Tuning the lattice parameter a of V3Si (Pm-3n) by share of V replaced by Cr

Goal: find the share of V replaced by Cr that brings the lattice parameter a of V3Si (Pm-3n) to 4.47 Å within 0.01 Å, using r2SCAN calculations in VASP. Runs are available only at 0, 16.7, 50, 83.3 and 100 %.

Starting point: 0 %, with a result of 4.68 Å. The first run was at the end of the setting range, and its value was too high. With only one direction left, I moved to 50 %, which gave 4.57 Å. A straight line through the last two runs reaches the target at about 95 %. The nearest available setting is 100 %, which gives 4.47 Å. This is close enough to the target of 4.47 Å, and the search ends after three runs.